At what biaxial strain in the (001) plane is the density of states near the Fermi level of FeNi3Pt2 (P4/mmm) equal to 1.321 states/eV per atom, within 0.006 states/eV per atom? We answer with PBEsol runs in VASP. The search is restricted to -2, -1, 0, +1 and +2 %, since no other settings can be run.

Start at 0 %: the result is 1.289 states/eV per atom. This is too low, and one run cannot show which way to go, so a second run is made at +1 %. It gives 1.324 states/eV per atom. This is within the tolerance, and the search stops here, after two runs.